We determine the strain along [110] under uniaxial stress for which the volume per atom of BaTiO3 (cubic perovskite) equals 12.296 Å³ within 0.005 Å³, and we do so by running PET-OMAD-S+D3(BJ) calculations in UPET. The calculations are possible at 0, +0.5, +1 and +1.5 % and at no other setting.

We start at +0.5 % and obtain 12.331 Å³. So far the result is too high. We know that stretching a crystal usually gives it more volume. This points to 0 %, which yields 12.296 Å³. The result falls within the tolerance, so no further run is needed.